We look for the biaxial strain in the (0001) plane that brings the in-plane stress of B2AsP (P3m1) to 8.623 GPa, within 1.000 GPa, using PBEsol calculations in Quantum ESPRESSO. Each candidate setting must come from this list: -2.4, -1.2, +1.2 and +2.4 %.

Starting at +1.2 %, we get 4.860 GPa. The value so far is too low. Since more stretching needs more tensile stress, the next run moves to +2.4 %, which gives 9.216 GPa. This one is within the tolerance, and the search finishes.